Target: a volume per atom of 23.3 Å³, within 1.0 Å³. Candidates: 15 crystals that contain lead. Each is calculated in turn with PET-MAD-S 1.6 in UPET 0.3.1. The table lists the mean atomic mass of all candidates, known beforehand.

| candidate | structure | mean atomic mass (u) |
|---|---|---|
| ZnPbS2 | P3m1 | 84.2 |
| Au4Pb2SbP3 | Cm | 141.7 |
| GePb | I-4m2 | 139.9 |
| Au2PbSb2 | Cmcm | 168.9 |
| PbSe | wurtzite | 143.1 |
| CsPbIBr2 | Pmn2_1 | 125.4 |
| HfPbO4 | I4_1md | 74.9 |
| Si9GePb2C12 | P3m1 | 36.8 |
| Pb2TeSe | P4/mmm | 155.2 |
| Tl2SnPbI6 | P4/mmm | 149.6 |
| PbF2 | Pnma | 81.7 |
| GePb | zinc blende | 139.9 |
| Cu2GePbSe4 | I-4 | 90.4 |
| InPb2N | Cmcm | 135.8 |
| ZnPb2TeSe2 | I4/mmm | 127.6 |

For crystals that contain lead, mean atomic mass and volume per atom mostly rise together: a higher mean atomic mass, a larger volume per atom. This guides which candidate comes next.

Starting with Au2PbSb2 gives a volume per atom of 30.6 Å³. This is too high. The next candidate is Au4Pb2SbP3, whose mean atomic mass is lower, at 141.7 u. It gives 23.5 Å³. This crystal meets the target. Done.